Which of the crystals of four elements has the wanted band gap: work so far

Using WC in Quantum ESPRESSO 7.5, we calculate the band gap of 14 crystals of four elements one at a time until we find one at 0.69 eV, within 0.10 eV. The crystal structures were relaxed beforehand with PBEsol, a different method from the one used for these values.

The candidates and their known mean atomic mass are listed in the table.

| candidate | structure | mean atomic mass (u) |
|---|---|---|
| Nb2WCN2 | C2 | 68.28 |
| Al5Ni2Cu2Ir | Cm | 57.16 |
| ZnHg3Te2Se2 | Pm | 135.04 |
| Sr2ZrPbO6 | P4/mmm | 56.97 |
| YGa2InO6 | R3 | 43.92 |
| ScFeBi2O6 | R3 | 61.48 |
| GaIn2As2N | P3m1 | 77.20 |
| SiGeN2O | Cm | 28.95 |
| Ca2ScVO6 | I4/m | 27.20 |
| Zr2TiPb3O9 | Amm2 | 66.39 |
| BaSrSnO4 | Cmc2_1 | 58.24 |
| MnAlBi2O6 | R3 | 59.59 |
| AlWCN | P3m1 | 59.21 |
| Sr2ZrHfO6 | P4/mmm | 54.09 |

Earlier results for crystals of four elements show that those with a higher mean atomic mass mostly have a smaller band gap. We use this to guide the choice of candidates.

For the first candidate, AlWCN, the result is 0.00 eV. The target lies higher, so we went to a crystal with a lower mean atomic mass: YGa2InO6, at 43.92 u, which gives 2.45 eV. The last two results define a straight line that reaches the target at a mean atomic mass of about 54.90 u. Among those left, Sr2ZrHfO6 is closest (54.09 u), and its result is 3.45 eV. For Sr2ZrHfO6 the value went the wrong way, which shows that the mean atomic mass alone does not decide the outcome. Since the value is too high, we picked Al5Ni2Cu2Ir, which has a higher mean atomic mass of 57.16 u. The result is 0.00 eV. The result is below the target, which points to a crystal with a lower mean atomic mass. Next is Sr2ZrPbO6 (56.97 u), giving 0.74 eV. This is within the tolerance, so this crystal is the one sought.